Target: a maximum zone-centre phonon frequency without LO shift of 714.62 cm⁻¹ (tolerance 2.00 cm⁻¹) for GaN (wurtzite), to be reached by adjusting the biaxial strain in the (0001) plane. Method r2SCAN, code unnamed. Only the settings -2, -1, 0, +1 and +2 % are available for runs.

At 0 %, the result is 696.71 cm⁻¹. Since one run cannot show the direction, and the value is below the target, the next run is at -1 %. It yields 705.59 cm⁻¹. A straight line through the last two runs reaches the target at about -2.0 %. The nearest available setting is -2 %, which gives 715.21 cm⁻¹. The target of 714.62 cm⁻¹ is reached at -2 %, with 715.21 cm⁻¹, after three runs.